Calculations with PBE in GPAW are used to find a pressure for MgF2 (fluorite). At that setting, the band gap should equal 6.64 eV within 0.04 eV. Calculations are available only at the following settings: 0, 4, 8 and 16 GPa.

A first calculation at 0 GPa yields 6.18 eV.

The value from the first run is too low. That run used the outermost setting, so nothing lies further in that direction. We therefore turn to 8 GPa, and obtain 6.63 eV.

The run at 8 GPa gives 6.63 eV, which meets the target of 6.64 eV. This required two runs.